# Searching crystals that contain gallium for a given band gap

There are 13 crystals that contain gallium to choose from. We look for one with a band gap of 0.697 eV, within 0.030 eV, calculating one candidate at a time with r2SCANh in VASP. The structures used here come from an earlier relaxation with HSE06.

The mean atomic mass of every candidate is already known. The table lists it.

| candidate | mean atomic mass (u) |
|---|---|
| Al2GaCd3Sb3Te3 (Cm) | 101 |
| ZnGaAsS (R3m) | 61 |
| GaInP2 (P3m1) | 62 |
| Ga3CuP2S2 (P-4m2) | 50 |
| Ga3CuP2Se2 (P-4m2) | 62 |
| GaAgO2 (R-3m) | 52 |
| GaInS2 (R3m) | 62 |
| AlGaCu2Te4 (Pc) | 92 |
| Ga2CuAgSe4 (I-4) | 78 |
| Ga3Sb2As5 (Imm2) | 83 |
| GaCdSbTe (R3m) | 108 |
| Al2Ga3As5 (Imm2) | 64 |
| Ga3CuP2Te2 (P-4m2) | 74 |

Among crystals that contain gallium, a higher mean atomic mass has in earlier results mostly gone together with a smaller band gap. The search draws on this tendency.

A first calculation for GaAgO2 gives a band gap of 1.850 eV. This is too high, so a crystal with a higher mean atomic mass comes next. It is GaCdSbTe, with a mean atomic mass of 108 u, and it gives 0.705 eV. With this result the target is met within the tolerance. This crystal is the answer, and the search took two runs.